The aim is to find the pressure that gives TaSiC2 (P3m1) a lattice parameter a of 3.188 Å, to within 0.003 Å. Runs with PBEsol in VASP settle the question. Runs are available only at the following settings: 0, 1.5, 3 and 6 GPa.

At 3 GPa, the starting point, the result is 3.197 Å.

So far the result is too high. It is known that pressure usually shortens the lattice parameters, which points the search toward 6 GPa. That run gives 3.183 Å. No setting meets the tolerance. The target of 3.188 Å lies between the results for 3 GPa and 6 GPa, but neither is close enough. The closest is 6 GPa, with 3.183 Å. A straight line between the two results reaches 3.188 Å at about 4.9 GPa.